The task is to find the biaxial strain in the (0001) plane giving RbBe2BO3F2 (R32) a minimum direct gap of 6.10 eV, to within 0.01 eV. Runs are done with PW91 in GPAW. Relaxation of the structures was done earlier, with PBEsol. Only the settings -3.6, -2.4, -1.2 and 0 % are available for runs.

We start at 0 % and obtain 6.25 eV. Since the first run, at an extreme setting, came out too high, settings on only one side are left. Next: -1.2 %, giving 6.19 eV.

Right direction, too short a step. We continue to -2.4 % and get 6.10 eV. This is within tolerance of the target, so the search ends.